Wanted is the strain along [010] under uniaxial stress at which the minimum direct gap of AlIn2Se3 (P1) comes to 1.93 eV, give or take 0.02 eV. The answer comes from calculations with GLLB-SC in GPAW. Before these calculations, all crystal structures had been relaxed with HSE06+D3. The available settings are limited to 0, +1.2, +2.4 and +3.6 %.

The first run, at +2.4 %, gives 1.75 eV. This is too low. One run does not show which way to go, so a second run follows at +1.2 %. It gives 1.88 eV.

The last step went the right way, but not far enough. The next run goes further, to 0 %. It gives 2.00 eV. Neither 0 % nor +1.2 % gives a result within the tolerance. They are neighbours, and 1.93 eV lies between their results. The nearest is +1.2 %, with 1.88 eV. A straight line between the two reaches the target at about +0.7 %.